**Finding the share of P replaced by As that gives ZnSiP2 (I-42d) a chosen density**

Runs with PBEsol in VASP 6.6.1 are used to find the share of P replaced by As that brings the density of ZnSiP2 (I-42d) to 3.8 g/cm³, within 0.1 g/cm³. Calculations are available only at 0, 25, 50, 75 and 100 %.

The first run, at 0 %, gives 3.4 g/cm³.

Too low at the end of the range: the first run leaves only one side to search. Running 25 % next gives 3.8 g/cm³. The search therefore ends, since the result is within the tolerance.